In this exercise we ask at which biaxial strain in the (110) plane the minimum optical phonon frequency of C (diamond) reaches 1329.5 cm⁻¹, within 5.0 cm⁻¹. We answer the question with PBEsol calculations in the unnamed code. Only -3, -1.5, +1.5 and +3 % are available as settings for the runs, and any answer must be chosen from among them.

At −1.5 %, where we start, the calculation gives 1318.2 cm⁻¹.

The result falls short of the target. To find out which way to move, we need a second run, at +3 %, and this one gives 1193.4 cm⁻¹.

Because the result moved away from the target, we switch to the opposite side and run at −3 %, which gives 1330.3 cm⁻¹.

That is close enough to the target of 1329.5 cm⁻¹, and the search stops after three runs.

An interpolation between the runs places the exact value of 1329.5 cm⁻¹ at about −2.90 %.